### Finding the biaxial strain in the (10-10) plane that sets the minimum direct gap of AlH3 (R-3c)

Calculations with G0W0@PBE in VASP 6.6.1 are used to locate the biaxial strain in the (10-10) plane at which the minimum direct gap of AlH3 (R-3c) equals 4.737 eV to within 0.020 eV. The geometries come from a prior relaxation with PBEsol. Runs are available only at -2.25, -1.5, -0.75 and 0 %.

We begin at -2.25 % and obtain 5.058 eV.

With the first run at an end of the range and its result too high, the remaining candidates lie on one side. -1.5 % is run next and gives 4.953 eV.

A straight line through the last two runs reaches the target at about +0.04 %. The nearest available setting, 0 %, gives 4.730 eV.

The search is complete after three runs, since this value is within the tolerance.